Among 14 crystals that contain sulfur, the one with an isotopically pure lattice thermal conductivity at 300 K of 8.0 W/(m K) is to be found, to within 0.4 W/(m K). The candidates are calculated one at a time in UPET with PET-OMAD-S. Before the search is started, the known values of transverse speed of sound for the candidates are listed, taken from earlier calculations.

```
candidate   structure  transverse speed of sound (km/s)
CsLiS          P4/nmm                             2.037
RbLuS2           R-3m                             2.075
Be4Te3S         P-43m                             2.983
CsInS2           R-3m                             2.053
ZnCd3S4         P-43m                             2.114
Cd4TeS3         P-43m                             1.746
Cd4Te3S         P-43m                             1.482
ZnCd2S3          Imm2                             2.149
MgCdSeS          P3m1                             1.873
Cd6Te3Se2S       P3m1                             1.576
Zn3CdSeS3        P3m1                             2.375
KBiS2            R-3m                             2.236
MgCd2S3          Imm2                             2.041
MgZnCdS3         P3m1                             2.326
```

Among crystals that contain sulfur, a higher transverse speed of sound has mostly been found together with a higher isotopically pure lattice thermal conductivity at 300 K in earlier results. The search is guided by this rule.

A value of 5.9 W/(m K) is obtained for Cd4TeS3, the first candidate.

This result is too low, so a crystal with a higher transverse speed of sound is chosen next: MgCdSeS, whose transverse speed of sound is 1.873 km/s. It gives 8.2 W/(m K).

The target, 8.0 W/(m K), is met within the tolerance, so the search ends with this crystal after two runs.